### Finding a crystal with a given band gap among crystals that contain chlorine

Question: which of 13 crystals that contain chlorine has a band gap of 5.49 eV, within 0.20 eV? The band gap is calculated for one candidate at a time with WC in Quantum ESPRESSO.

The table gives the known mean atomic mass of each candidate.

```
candidate            mean atomic mass (u)
NaLiCl2 (P4/mmm)                    25.21
Cs2LaAgCl6 (Fm-3m)                  72.53
LaAgNCl (R3m)                       74.06
Ba2BiSbCl2O4 (Amm2)                 74.03
Li2BrCl (R-3m)                      32.31
CsCl (rock salt)                    84.18
LiCl (rock salt)                    21.20
In4I2BrCl (Cm)                     103.55
Rb2LaAgCl6 (Fm-3m)                  63.04
Tl2SnCl6 (Fm-3m)                    82.24
K2LaAgCl6 (Fm-3m)                   53.77
BaSbClO2 (Cmcm)                     65.31
NaAgBrCl (R3m)                      61.55
```

For crystals that contain chlorine, mean atomic mass and band gap have mostly moved in opposite directions in earlier results: a higher mean atomic mass, a smaller band gap. Candidates are picked accordingly.

For In4I2BrCl, calculated first, the result is 0.87 eV. A lower mean atomic mass should raise the result. Candidate Li2BrCl (32.31 u) gives 4.99 eV. From a linear estimate the target lies at a mean atomic mass of about 23.66 u. NaLiCl2, with 25.21 u, comes nearest of those left and gives 5.37 eV. That matches the target within tolerance. The search ends with this crystal.